For SnPbBi2O6 (R32), the pressure is sought at which the band gap comes to 0.60 eV (within 0.01 eV). The runs use PBEsol in SIESTA 5.4.2. Runs are possible only at the following settings: 0, 2.5, 5 and 7.5 GPa.

The first run, at 2.5 GPa, gives 0.74 eV. Too high. With one run the direction is unknown, so a second run is made at 5 GPa. It gives 0.67 eV.

A linear estimate from the last two runs gives about 7.5 GPa. The next run uses the nearest setting, 7.5 GPa, and gives 0.59 eV. The result is close enough to 0.60 eV, and the search is complete after three runs.